## The biaxial strain in the (001) plane at which Ti3NbO8 (C2/m) has the wanted strain normal to the plane

Goal: find the biaxial strain in the (001) plane at which Ti3NbO8 (C2/m) has a strain normal to the plane of 1.443 % (±0.300 %). All runs used PBEsol in Quantum ESPRESSO. Runs are only available at -2.4, -1.2, +1.2 and +2.4 %.

I started at +1.2 % and got -1.534 %. The value is too low, and since a crystal that is stretched in a plane usually gets thinner across it, the next run uses -1.2 %. It gives 1.535 %. Close enough to 1.443 %, so that ends the search after two runs. For exactly 1.443 %, interpolation gives about -1.13 %.